Target: longitudinal speed of sound of 5.9 km/s, tolerance 0.1 km/s, among 9 crystals of space group P4/mmm. Longitudinal speed of sound is computed per candidate, using LDA in SIESTA. Mean atomic mass, already available, per candidate:

| candidate | mean atomic mass (u) |
|---|---|
| TaNbSi2 | 83 |
| Ca2MgAsN | 39 |
| TaNbGe2 | 105 |
| Ba2TaPO6 | 58 |
| Zr2PC | 56 |
| Ba2ZrSnO6 | 58 |
| Sr2TiIrO6 | 51 |
| Al2NiRh | 54 |
| TaNbC2 | 74 |

Earlier results for crystals of space group P4/mmm show that a higher mean atomic mass mostly comes with a lower longitudinal speed of sound. This guides the choice of candidate.

TaNbC2 is run first and gives 7.8 km/s.

Result too high. Next candidate TaNbGe2, mean atomic mass 105 u, higher than before. Result 5.0 km/s.

The last two points, joined by a straight line, reach the target at mean atomic mass ≈ 95 u. Next TaNbSi2 (83 u): 5.6 km/s.

After three runs, the search stops here. The trend in the results and the search rule place the wanted mean atomic mass between 74 u and 83 u, and no untried crystal has a value there. The nearest was TaNbSi2's, at 5.6 km/s.